The task is to find the biaxial strain in the (001) plane at which the in-plane stress of Fe2GeS4 (spinel) reaches −1.35 GPa, within 0.30 GPa. We answer this with PBEsol calculations in GPAW. The available settings are -1.6, -0.8, +0.8 and +1.6 %. Nothing in between can be computed.

We start at +1.6 % and get 2.54 GPa. The result so far is too high. Since more stretching needs more tensile stress, the next run uses +0.8 %, which gives 1.30 GPa. A straight line through the last two runs reaches the target at about −0.91 %. The nearest setting available is −0.8 %, which gives −1.35 GPa. This is within the tolerance of the target, so the search stops here.